**Selection of a crystal by minimum direct gap from crystals that contain aluminium**

The aim is to find, among 14 crystals that contain aluminium, one with a minimum direct gap of 5.63 eV, within 0.20 eV. Candidates are calculated one after the other with LAK in VASP. The geometries had been relaxed with PBEsol before the present calculations.

The following table gives the mean atomic mass of each candidate, known before the search.

\begin{tabular}{lr}
\hline
candidate & mean atomic mass (u) \\
\hline
ScAlN2 (I4\_1/amd) & 25 \\
Al2PN (R3m) & 25 \\
Sc2Al3In2N7 (Cm) & 36 \\
GaAlP2 (P3m1) & 40 \\
ScAlN2 (R3m) & 25 \\
Sc2AlInN4 (R3m) & 36 \\
Al2SbAs (C222) & 63 \\
LiAlO2 (P4\_12\_12) & 16 \\
Al3GaO6 (R-3) & 25 \\
Al3BiO6 (R3) & 39 \\
ScAlGaN3 (P3m1) & 31 \\
Al2InN3 (C2/m) & 35 \\
AlIn2Sb2P5 (Cm) & 66 \\
AlIn4N5 (R-3m) & 56 \\
\hline
\end{tabular}

The search is guided by earlier results for crystals that contain aluminium, in which a higher mean atomic mass mostly came with a smaller minimum direct gap.

Run 1: AlIn4N5, with a minimum direct gap of 1.44 eV. The result falls short of the target. Next comes LiAlO2, whose mean atomic mass is lower at 16 u. Result: 5.65 eV. LiAlO2 meets the target of 5.63 eV with 5.65 eV, after two runs.